**Selection from crystals of space group P3m1 by elastic constant C33**

Candidates: 14 crystals of space group P3m1. Target: an elastic constant C33 of 209 GPa, within 9 GPa. Method PET-MAD-S 1.6, code UPET 0.3.1, one candidate per run. The table lists the volume per atom of every candidate, taken from earlier calculations.

\begin{tabular}{lr}
\hline
candidate & volume per atom (Å³) \\
\hline
MgCd5Se3S3 & 26.58 \\
Si5Ge2SnC4 & 14.29 \\
Al3In3PN5 & 14.35 \\
GaInB2Sb2P2 & 20.43 \\
Al3B2AsN6 & 9.35 \\
Al5InSb4As2 & 28.20 \\
InTlN2 & 16.53 \\
YAlIn2N4 & 14.94 \\
BaHfS3 & 25.24 \\
Si5Sn3 & 25.42 \\
Al2GaSbAs2 & 25.00 \\
LuCdCuAs2 & 21.50 \\
GaB2SbAs2 & 18.07 \\
MgCdHgS3 & 24.74 \\
\hline
\end{tabular}

Among crystals of space group P3m1, a larger volume per atom mostly goes with a lower elastic constant C33, according to earlier results. The search uses this. Run 1 is MgCd5Se3S3. Its elastic constant C33 is 85 GPa. This is too low, so the next candidate has a smaller volume per atom: GaInB2Sb2P2, with 20.43 Å³. It gives 214 GPa. This is the crystal sought, and the search ends.